**Finding the biaxial strain in the (100) plane that gives LiLaVAs2 (Pmmm) a chosen volume per atom**

Calculations with PBEsol in GPAW 26.7.0 seek the biaxial strain in the (100) plane at which the volume per atom of LiLaVAs2 (Pmmm) equals 19.771 Å³, within 0.050 Å³. Calculations are available only at 0, +1.2, +2.4 and +3.6 %.

A first calculation at +3.6 % yields 20.062 Å³. The last result was too high. In general, stretching a crystal usually gives it more volume. This led to +2.4 % as the next setting, with a result of 19.756 Å³. This is close enough to the target. The search took two runs in all. Exactly 19.771 Å³ would lie at about +2.46 %, interpolated between the runs.